Which of 12 films with (110) faces has an ionisation energy of 4.617 eV, within 0.100 eV? We calculate the ionisation energy for one candidate at a time with PBEsol in VASP 6.6.1. The structures used here come from an earlier relaxation with PBE.

For each candidate, the band gap is known from earlier calculations. The table shows these values.

```json
[
  {"candidate": "Rb2KScH6(110)", "crystal structure": "Fm-3m", "film": "13.0 Å", "band gap (eV)": 2.57},
  {"candidate": "NaLaO2(110)", "crystal structure": "–", "film": "8 Å, La at the surface", "band gap (eV)": 1.77},
  {"candidate": "CdF2(110)", "crystal structure": "fluorite", "film": "9.7 Å", "band gap (eV)": 2.59},
  {"candidate": "RbNaICl(110)", "crystal structure": "P4mm", "film": "6.5 Å", "band gap (eV)": 4.07},
  {"candidate": "ZnGeP2(110)", "crystal structure": "I-42d", "film": "3.9 Å", "band gap (eV)": 1.29},
  {"candidate": "MgSnPb4S6(110)", "crystal structure": "P2/m", "film": "3.6 Å", "band gap (eV)": 0.23},
  {"candidate": "RbNaTiF6(110)", "crystal structure": "F-43m", "film": "9.0 Å", "band gap (eV)": 4.15},
  {"candidate": "AlAs(110)", "crystal structure": "zinc blende", "film": "10.1 Å", "band gap (eV)": 0.75},
  {"candidate": "InN(110)", "crystal structure": "zinc blende", "film": "10.7 Å", "band gap (eV)": 0.39},
  {"candidate": "YSc2AlN4(110)", "crystal structure": "–", "film": "10 Å, Al at the surface", "band gap (eV)": 0.38},
  {"candidate": "SiC(110)", "crystal structure": "zinc blende", "film": "20.1 Å, H-capped", "band gap (eV)": 1.42},
  {"candidate": "GaAs(110)", "crystal structure": "zinc blende", "film": "22.4 Å", "band gap (eV)": 0.50}
]
```

Earlier results for films with (110) faces show that those with a larger band gap mostly have a higher ionisation energy. This guides the choice.

The first candidate is RbNaTiF6(110). Its ionisation energy comes out as 8.310 eV.

This is too high. So a crystal with a smaller band gap is next: InN(110), with 0.39 eV. It gives 5.264 eV.

The result is above the target. Next is MgSnPb4S6(110), whose band gap is smaller, at 0.23 eV. It gives 3.877 eV.

The result is below the target. Next is YSc2AlN4(110), whose band gap is larger, at 0.38 eV. It gives 4.687 eV.

YSc2AlN4(110) gives 4.687 eV and meets the target. It took four runs in all.